## Setting the electron affinity of MgZnO2 (R-3m) through the thickness of a film with (11-20) faces

Calculations with PBEsol, carried out in VASP, are used to find the thickness of a film with (11-20) faces at which MgZnO2 (R-3m) has an electron affinity of 3.80 eV, to within 0.02 eV. At settings other than 4.5, 6, 7.5 and 9 Å, no runs could be done.

A first run is made at 4.5 Å. It gives 4.07 eV.

Since the search began at an end of the range and the result there is too high, only one side of the range is left to examine. The calculation at 7.5 Å gives 3.81 eV. With this value the tolerance is met, and the search is complete.